For TiTaNb2Co8 (R3m), the biaxial strain in the (0001) plane is sought at which the density of states near the Fermi level comes to 1.41 states/eV per atom, with a tolerance of 0.01 states/eV per atom. Each run is a PBEsol calculation in VASP. Calculations are available only at -3, -1.5, 0, +1.5 and +3 %.

The first run, at 0 %, gives 1.44 states/eV per atom. The value exceeds the target, but one run alone does not reveal the direction to go. A second run at -3 % gives 1.39 states/eV per atom. A straight line through the previous two results crosses the target at about -1.8 %. Taking the nearest available setting, -1.5 %, yields 1.41 states/eV per atom. The value falls within the tolerance, which ends the search after three runs.